Which of these 14 crystals that contain tungsten has a c-axis Drude plasma energy of 5.19 eV, within 0.20 eV? The c-axis Drude plasma energy is calculated with r2SCAN in the unnamed code, one candidate at a time. Earlier calculations have already provided the volume per atom for all candidates. They are:

```
candidate  structure  volume per atom (Å³)
W2SiC          P-6m2                12.549
NbW2          I4/mmm                16.511
TiCuW         P4/nmm                14.577
TaW2       CdI2 type                16.452
Ta3W          P4/mmm                17.421
MgPt2W        P4/mmm                15.437
HfWC            P3m1                13.997
TiCuRhW         P4mm                14.343
HfWN            P3m1                13.580
HfWCN           P3m1                11.184
TaW2Mo3       P4/mmm                16.052
W3N2            R-3m                11.342
W4Mo            R-3m                15.849
RuWN             R3m                11.619
```

Since earlier results for crystals that contain tungsten show a larger volume per atom mostly going with a higher c-axis Drude plasma energy, the search follows that pattern when choosing candidates.

The first candidate is HfWN, with a c-axis Drude plasma energy of 5.54 eV.

That is too high, so next comes a crystal with a smaller volume per atom: W2SiC, at 12.549 Å³. It gives 5.32 eV.

That matches the target of 5.19 eV, so the search ends here.